**Which pressure gives CF4 (C2/c) the wanted density**

To find the pressure that gives CF4 (C2/c) a density of 2.33 g/cm³ within 0.02 g/cm³, I ran HSE06+D3 calculations in VASP 6.6.1. The available settings for runs are 0, 0.5, 1 and 1.5 GPa, and no others.

The first setting is 1.5 GPa. The result is 2.50 g/cm³. The value so far is too high. Since pressure raises the density, the next run was 1 GPa, which gave 2.41 g/cm³. From a straight line through the last two points, the target falls at about 0.56 GPa. At 0.5 GPa, the nearest setting, the result is 2.32 g/cm³. This lies within the tolerance of the target, which ends the search.